At which thickness of a film with (010) faces does Cd3HgSe2S2 (Cm) attain a minimum direct gap of 1.5 eV, to within 0.1 eV? This was determined from PBE calculations performed with VASP. Calculations are available only at the following settings: 4.3, 6.5, 8.6 and 10.8 Å.

The search started at 10.8 Å with a result of 1.2 eV. A value below the target at the limiting setting restricted the search to the settings on the opposite side. Accordingly, 8.6 Å was chosen for the second run, and it gave 1.3 eV. The direction was correct but the step too small, and a further run at 6.5 Å yields 1.6 eV. With the target of 1.5 eV reproduced within the tolerance, the search is complete.